This section searches 14 crystals of space group P-3m1 for a density of 9.32 g/cm³, with a tolerance of 0.40 g/cm³. The calculations use PET-OMAD-S in UPET 0.3.1 and proceed candidate by candidate. The table below lists the mean atomic masses of the candidates, which are already known.

| candidate | mean atomic mass (u) |
|---|---|
| Mg3Bi2 | 98 |
| Ti4W5 | 123 |
| Na2PdC2 | 35 |
| YGa2InO6 | 44 |
| Sr2CaSe3 | 75 |
| LuF3 | 58 |
| Ca3Cd2Hg | 91 |
| Ta3SiC2 | 99 |
| CuPdSb2 | 103 |
| CdPb2Te2S | 136 |
| Ga5InN6 | 46 |
| ScGaCu2O4 | 38 |
| Tl2PdSi2 | 114 |
| K2PdC2 | 42 |

Among crystals of space group P-3m1, a higher mean atomic mass has mostly gone with a higher density in earlier results. The search uses this to choose among the candidates.

1. The search starts with Na2PdC2. The result is 3.25 g/cm³.
2. The value lies below the target. A higher mean atomic mass is called for, and CuPdSb2, at 103 u, gives 8.79 g/cm³.
3. A linear estimate gives a mean atomic mass of about 110 u for the target. Of the candidates left, Tl2PdSi2 lies closest, at 114 u. It gives 8.88 g/cm³.
4. Since the value is too low, the next candidate should have a higher mean atomic mass. For Ti4W5 (123 u), the result is 13.14 g/cm³.

After four runs, the search has not found the wanted crystal. The results and the guiding rule place its mean atomic mass between 114 u and 123 u, with 9.32 g/cm³ as the aim. No untried candidate falls in this interval. The nearest value came from Tl2PdSi2, with 8.88 g/cm³.